## Finding the pressure that gives K2S (antifluorite) a target band gap

The target here is a band gap of 3.92 eV for K2S (antifluorite), accepted within 0.03 eV. Runs at different values of the pressure are calculated with HSE06@PBE in GPAW until one meets it. The calculations start from structures that were relaxed earlier with PBEsol. Runs are available only at the following settings: 0, 1.5, 3 and 6 GPa.

The search starts at 0 GPa, where the result is 3.40 eV. The first run used the setting at one end of the available range, and its result was too low. Only settings on one side of it remain, so the next run uses 1.5 GPa, which gives 3.57 eV.

The last two results define a straight line that reaches the target at about 4.6 GPa. Since the closest setting available is 6 GPa, the next run uses it and gives 3.93 eV. This value matches 3.92 eV within the tolerance, which ends the search.